Which biaxial strain in the (0001) plane gives SiGe (wurtzite) the wanted band gap

I want the biaxial strain in the (0001) plane at which SiGe (wurtzite) has a band gap of 0.368 eV, to within 0.020 eV. To find it, I run revPBE calculations in Elk. The geometries come from a prior relaxation with PBEsol. The settings available to me are 0, +1, +2 and +3 %, and nothing in between.

At 0 % I obtain 0.491 eV. Starting from the extreme setting gave a value that is too high, so I move inward to +2 %. The result is 0.183 eV. A linear estimate from the last two runs puts the target at about +0.8 %. I use the nearest setting, +1 %, and obtain 0.354 eV. With this I have met the target of 0.368 eV after three runs.